The aim is to find which of 13 crystals that contain barium has a band gap of 4.3 eV, within 0.2 eV. The band gap is calculated for one candidate at a time, with vdW-DF2 in SIESTA. The geometries used here come from an earlier relaxation with PBE.

For all candidates, the mean atomic mass is known in advance. It is listed in the following table.

| candidate | mean atomic mass (u) |
|---|---|
| BaSeO4 (Pnma) | 46.7 |
| Ba2TaBiO6 (R-3) | 76.1 |
| BaSrTiRuO6 (P4mm) | 47.0 |
| Ba2ZnB6O12 (R-3) | 28.4 |
| Ba2CdB6O12 (R-3) | 30.7 |
| Ba2SrTi3O9 (P-3m1) | 43.3 |
| BaSnS3 (Imma) | 70.4 |
| Ba3TiO5 (I4/mcm) | 60.0 |
| BaSrCuO3 (Pmmn) | 56.1 |
| Ba2NbInO6 (P4/mmm) | 57.8 |
| BaSnO3 (Imma) | 60.8 |
| Ba2MgB6O12 (R-3) | 26.5 |
| BaSnN3 (cubic perovskite) | 59.6 |

For crystals that contain barium, earlier results link mean atomic mass and band gap. Those with a higher mean atomic mass mostly have a smaller band gap. This relation guides the choice. BaSnO3 is calculated first. The result is 0.2 eV. Being below the target, this calls for a candidate with a lower mean atomic mass. Ba2ZnB6O12, at 28.4 u, gives 4.9 eV. A straight line through the last two points indicates a mean atomic mass of about 32.5 u, and Ba2CdB6O12, whose mean atomic mass of 30.7 u is the nearest among the rest, returns 4.3 eV. This value is within the tolerance. The search thus ends after three runs with this crystal.